Which of 15 crystals that contain phosphorus has a minimum direct gap of 1.154 eV, within 0.100 eV? The minimum direct gap is calculated with r2SCAN+D3(BJ)-ATM in the unnamed plane-wave code, one candidate at a time.

Earlier calculations provide the volume per atom for all candidates, as shown here.

| candidate | structure | volume per atom (Å³) |
|---|---|---|
| Be2PI | R3m | 20.71 |
| BaSnP2O8 | C2/m | 14.02 |
| Ga3InAsP3 | Amm2 | 21.96 |
| AlBPN | P-6m2 | 14.92 |
| B6PN5 | Cm | 6.78 |
| AlGa2InP4 | Amm2 | 21.42 |
| Ca2PH3O6 | P-62m | 10.29 |
| BP | R-3m | 11.61 |
| AlIn5As2P4 | Cm | 25.35 |
| Ga3Sb2P | Imm2 | 25.36 |
| Al5GaP6 | P31m | 20.31 |
| AlBPN | P3m1 | 11.38 |
| Ga7AsP6 | Cm | 20.37 |
| In7As6P | R3 | 27.75 |
| BP | zinc blende | 11.57 |

Among crystals that contain phosphorus, a larger volume per atom has mostly gone with a smaller minimum direct gap in earlier results. The choice of the next candidate relies on this, within crystals that contain phosphorus only.

1. The first candidate is B6PN5, with a minimum direct gap of 2.358 eV.
2. The next candidate, BP (R-3m), has a larger volume per atom of 11.61 Å³ and gives 2.761 eV.
3. With BP (R-3m), the result moved the wrong way despite its volume per atom. Other factors play a part, and the search goes on. The next candidate, Al5GaP6, has a larger volume per atom of 20.31 Å³ and gives 2.477 eV.
4. Too high: the search moves to a larger volume per atom, choosing In7As6P (27.75 Å³). The result is 0.280 eV.
5. Drawing a straight line through the last two results gives a volume per atom near 24.79 Å³. AlIn5As2P4, with 25.35 Å³, is the closest left and gives 1.153 eV.

AlIn5As2P4 comes out at 1.153 eV, within tolerance, and the search ends after five runs.